**Tuning the product of resistivity and mean free path of MoSi2 (I4/mmm) by biaxial strain in the (110) plane**

My aim in this section is to find the biaxial strain in the (110) plane at which MoSi2 (I4/mmm) attains a product of resistivity and mean free path of 51.088 ×10⁻¹⁶ Ω m², to within 0.100 ×10⁻¹⁶ Ω m². The calculations were done with PBEsol, using VASP. The available data are limited to the settings 0, +0.75, +1.5 and +2.25 %.

A first calculation at +0.75 % yields 51.910 ×10⁻¹⁶ Ω m². The value is above the target, and a single run does not show which way to go. A second calculation at +1.5 % gives 52.796 ×10⁻¹⁶ Ω m². A straight line through the last two runs reaches the target at about +0.05 %. The nearest available setting is 0 %, and there I obtain 51.115 ×10⁻¹⁶ Ω m². This lies within the tolerance of the target, so I end the search here, after three runs.